**Choice of pressure for a target basal-plane Drude plasma energy in Al3Ni2 (P-3m1)**

We look for the pressure at which Al3Ni2 (P-3m1) has a basal-plane Drude plasma energy of 5.847 eV, within 0.006 eV. The runs use PBEsol in the unnamed code. Only the following settings are available for calculation: 0, 2, 4 and 6 GPa.

A first calculation at 0 GPa returns 5.768 eV.

The first run, made at the end of the available range, gave too low a value. This leaves the settings on one side only. Of these, 2 GPa is next, and it yields 5.809 eV.

Fitting a straight line to the last two runs gives roughly 3.9 GPa. The closest setting is 4 GPa, where the value is 5.846 eV.

This meets the target 5.847 eV within the tolerance. The search ends, having taken three runs.